**Searching among crystals of space group Cmmm for a given Young's modulus**

Among 10 crystals of space group Cmmm, one with a Young's modulus of 235.92 GPa, within 8.00 GPa, is sought. Candidates are calculated one at a time with MACE-MPA-0 in MACE. For each candidate, the volume per atom is known from earlier calculations:

```
candidate	volume per atom (Å³)
La3Al2FeO9	11.47
Mg3FeF8	11.82
BiAsO4	13.28
Co2NiCu	11.20
Re2MoO9	15.26
Ta5MoC6	11.09
Mn4AlGaB4	9.15
CoNiCu2	11.48
BaZrNi8Sn2	15.81
CaAl8InCo2	18.24
```

The choice is guided by earlier results for crystals of space group Cmmm: where the volume per atom is larger, values of Young's modulus are mostly lower. Calculated first, CaAl8InCo2 gives 97.01 GPa. Too low. Moving to a smaller volume per atom, the next candidate is Re2MoO9 (15.26 Å³), which yields 236.43 GPa. This crystal is the one looked for, found after two runs.